## Determination of the thickness of a film with (11-20) faces that sets the work function of MgFeB4 (P6/mmm)

To find the thickness of a film with (11-20) faces giving MgFeB4 (P6/mmm) a work function of 4.438 eV (tolerance 0.030 eV), a series of PBE calculations was run in VASP 6.6.1. Only the settings 4.5, 6, 7.5 and 9 Å can be run.

Run 1 at 7.5 Å gives 4.267 eV. Too low. With a single point the direction is undetermined, so 9 Å is tried next and gives 4.249 eV. Since the step increased the deviation, the setting is moved to the other side, to 6 Å, giving 4.441 eV. The deviation from the target is within the tolerance, which ends the search.